**Screening of crystals that contain tungsten for a target density of states near the Fermi level**

Among 11 crystals that contain tungsten, the aim was to find one with a density of states near the Fermi level of 0.283 states/eV per atom within 0.020 states/eV per atom. The density of states near the Fermi level was calculated for one candidate at a time with PW91 in SIESTA 5.4.2. Structural relaxation had been carried out beforehand with PBEsol, and those structures were used without change.

The following table gives the mean atomic mass of each candidate, which was available beforehand.

| candidate | mean atomic mass (u) |
|---|---|
| W4N3 (I4/mmm) | 111.1 |
| Ta2W3 (Fmmm) | 182.7 |
| VWO5 (Amm2) | 45.0 |
| WMoO5 (Amm2) | 51.4 |
| TaWMoP3 (P3m1) | 92.3 |
| Rh3W (P6_3/mmc) | 123.1 |
| Ga3W2 (P4/m) | 115.4 |
| WO2 (P4_2/mnm) | 71.9 |
| WSO (Cmmm) | 77.3 |
| HfWN2 (P-6m2) | 97.6 |
| NbWMoSi6 (Fmm2) | 60.1 |

For crystals that contain tungsten, previous results indicated that a higher mean atomic mass was mostly accompanied by a higher density of states near the Fermi level. This trend was used to choose the next candidate.

The first candidate was TaWMoP3, for which the density of states near the Fermi level came out as 0.447 states/eV per atom.

The result was too high, so a crystal with a lower mean atomic mass was chosen next: WMoO5, with a mean atomic mass of 51.4 u. It gave 0.289 states/eV per atom.

This crystal was therefore the one sought, and the search ended.